### Progress report: searching crystals that contain sodium for a chosen formation energy

Which of the 16 crystals that contain sodium reaches a formation energy of -1.2182 eV/atom, within 0.1000 eV/atom? We answer this by calculating candidates one at a time with r2SCAN in the unnamed plane-wave code.

We start from the volume per atom of each candidate, which earlier calculations provide:

| candidate | volume per atom (Å³) |
|---|---|
| CsNa3S2 (C2/m) | 29.0 |
| BaNaTa2O6 (P4/mmm) | 13.0 |
| NaLaSn2O6 (P4/mmm) | 13.2 |
| Na2HgSI (P4/mmm) | 30.4 |
| NaBiS2 (I4_1/amd) | 23.4 |
| Na4SeSO8 (F222) | 13.2 |
| NaBi2 (cubic Laves) | 34.4 |
| NaMgF3 (Cmcm) | 10.9 |
| Na3CrBr6 (P-31c) | 28.7 |
| Ba2NaTa3O10 (P4/mmm) | 15.2 |
| NaSrIn2 (Heusler) | 29.8 |
| NaSr (CsCl type) | 46.8 |
| NaAlGa (P4/nmm) | 21.4 |
| NaLiH4N2 (Fdd2) | 9.3 |
| Na2La2Sn3O10 (I4/mmm) | 14.0 |
| NaYO2 (R-3m) | 13.8 |

A useful guide comes from earlier results for crystals that contain sodium: where the volume per atom is larger, the formation energy is mostly higher as well. For the first candidate, Na2HgSI, the result is -0.9785 eV/atom. Since the value is too high, we picked Na3CrBr6, which has a smaller volume per atom of 28.7 Å³. The result is -1.6057 eV/atom. That is too low, so the next candidate should have a larger volume per atom. We chose NaSrIn2, whose volume per atom is 29.8 Å³, and it gives -0.3286 eV/atom. Too high. We therefore moved to a smaller volume per atom and took CsNa3S2, with 29.0 Å³. It yields -1.2243 eV/atom. This crystal meets the target within the tolerance, so no further candidates were needed after four runs.